Search over strain along [010] under uniaxial stress for a prescribed volume per atom of TaNbAsP (Imm2)

The aim here is to find the strain along [010] under uniaxial stress for which TaNbAsP (Imm2) has a volume per atom of 16.340 Å³, to within 0.007 Å³. Calculations were carried out with VASP at the PBEsol level. Runs are available at -0.8, 0, +0.8 and +1.6 % and at no other settings.

At 0 %, the calculated value is 16.284 Å³. The value obtained so far is too low. Since stretching a crystal usually gives it more volume, the next run was made at +0.8 %, which gives 16.319 Å³. The last two values, joined by a straight line, point to about +1.28 %. Since +1.6 % is the closest available setting, it was used next and gives 16.354 Å³. Neither +0.8 % nor +1.6 %, which are neighbours among the available settings, gives a result within the tolerance, although the target of 16.340 Å³ lies between the two. The closer is +1.6 %, at 16.354 Å³. A straight-line estimate between the two results places the target at approximately +1.28 %.